### Finding the pressure that gives Au (fcc) a desired Grüneisen parameter

Suppose we need the Grüneisen parameter of Au (fcc) to be 3.15, within 0.02. Calculations with PET-OMAD-S in UPET 0.3.1 tell us which pressure achieves this. Calculations are available only at the following settings: 0, 3, 6 and 12 GPa.

A first calculation at 0 GPa yields 3.35. Starting at the limit of the range, the first run gave too high a value. The remaining settings all lie on one side of it. Of these, 6 GPa comes next. Its run gives 3.16. Since this agrees with 3.15 within the tolerance, the search is complete after two runs.